### Finding the strain along [010] under uniaxial stress that gives Si3GeSn2 (Imm2) a chosen volume per atom

The question is which strain along [010] under uniaxial stress brings the volume per atom of Si3GeSn2 (Imm2) to 25.605 Å³, within 0.030 Å³. Runs with PBE in CP2K are used to find it. Only the settings -1.5, 0, +1.5 and +3 % are accessible in the calculations.

The first run, at 0 %, gives 25.828 Å³.

It is known that stretching a crystal usually gives it more volume. With the current value too high, this fixes the side on which the next setting lies. The run at -1.5 % gave 25.618 Å³.

This result lies within the tolerance, so the search ends here.